Which of 10 films that contain silicon has a work function of 4.836 eV, within a tolerance of 0.060 eV? To answer this, the work function of individual candidates is calculated in turn with LDA in SIESTA 5.4.2.

The mean nearest-neighbour distance of each candidate is known from earlier calculations and is listed in the following table.

<table>
<tr><th>candidate</th><th>crystal structure</th><th>film</th><th>mean nearest-neighbour distance (Å)</th></tr>
<tr><td>SiC(10-10)</td><td>NiAs type</td><td>5.0 Å</td><td>1.9652</td></tr>
<tr><td>ZrNiSi2(010)</td><td>Pmn2_1</td><td>17.2 Å</td><td>2.4128</td></tr>
<tr><td>FeSi2(110)</td><td>fluorite</td><td>5.7 Å</td><td>2.2691</td></tr>
<tr><td>TiNbNi2Si4(100)</td><td>–</td><td>8 Å, Nb at the surface</td><td>2.3704</td></tr>
<tr><td>AlNi4Si3(100)</td><td>–</td><td>10 Å, Al at the surface</td><td>2.2657</td></tr>
<tr><td>NiSi(001)</td><td>P2_13</td><td>6.8 Å</td><td>2.2845</td></tr>
<tr><td>CoNi3Si4(001)</td><td>–</td><td>11 Å, Co at the surface</td><td>2.2369</td></tr>
<tr><td>Hf3NiPd3Si2(001)</td><td>–</td><td>11 Å, Ni at the surface</td><td>2.4724</td></tr>
<tr><td>CaSiGe(11-20)</td><td>R3m</td><td>5.8 Å</td><td>2.6014</td></tr>
<tr><td>HfPdSi(001)</td><td>–</td><td>11 Å, Si at the surface</td><td>2.5319</td></tr>
</table>

Earlier results for films that contain silicon show that those with a larger mean nearest-neighbour distance mostly have a smaller work function. This tendency guides the choice of candidates here. The first candidate is NiSi(001), with a work function of 4.746 eV. The result is below the target, which points to a crystal with a smaller mean nearest-neighbour distance. For FeSi2(110), with a mean nearest-neighbour distance of 2.2691 Å, the value obtained is 4.868 eV. With this result, the crystal sought has been found, the target of 4.836 eV having been met after two runs.